## Matching a wanted effective electron mass within a set of crystals that contain bismuth

Here we have 8 crystals that contain bismuth. We want one whose effective electron mass is 0.37 mₑ, give or take 0.02 mₑ. The runs use LDA in SIESTA, one candidate at a time. The atomic positions and cells had been relaxed with rVV10 before these runs.

For each candidate, earlier calculations provide the band gap. The following table collects them.

```
candidate   structure  band gap (eV)
GeBi2Sb2S7       P3m1           0.42
NbSn2BiO6        Pmm2           1.50
GeBi2Te4         R-3m           0.52
Bi4Se3S3           Pm           1.03
Sr2NbBiO6        Pmm2           1.30
NbPb2BiO6        Pmm2           1.25
GeBiSbTe4        R-3m           0.36
ScBiSb2Te6         Cm           0.57
```

The band gap helps us here. In earlier results for crystals that contain bismuth, crystals with a larger band gap mostly also had a larger effective electron mass.

The first candidate is NbPb2BiO6. Its effective electron mass comes out as 0.50 mₑ. This is too high. So we pick a crystal with a smaller band gap: Bi4Se3S3, with 1.03 eV. It gives 0.58 mₑ. The rule of thumb did not work for Bi4Se3S3. Its result lies further from the target. The band gap is only part of the story. We go on. As the result exceeds the target, the next candidate should have a smaller band gap. ScBiSb2Te6, with 0.57 eV, yields 0.36 mₑ. With this crystal the search is complete.